### Screening crystals with the wurtzite structure by lattice parameter c

From 11 crystals with the wurtzite structure, find one with a lattice parameter c of 7.58 Å, to within 0.10 Å. Candidates are calculated singly with PBEsol in GPAW.

Already available for every candidate is its mean atomic mass:

```
candidate,mean atomic mass (u)
SiC,20.0
AgH,54.4
RhTe,115.3
NiSe,68.8
CuCl,49.5
InSb,118.3
CoAs,66.9
TaAs,127.9
TaP,106.0
AuS,114.5
ZnTe,96.5
```

To choose the next candidate, use the trend seen earlier for crystals with the wurtzite structure: those with a higher mean atomic mass mostly have a larger lattice parameter c. First comes SiC. Its lattice parameter c is 5.06 Å. To bring the value up, ZnTe is taken next, since its mean atomic mass is higher (96.5 u). The result is 7.03 Å. From the last two results, a linear estimate points to a mean atomic mass of about 117.9 u. Of the remaining crystals, InSb, at 118.3 u, is nearest. It gives 7.54 Å. The search therefore ends here, after three runs, with the crystal that reaches 7.58 Å.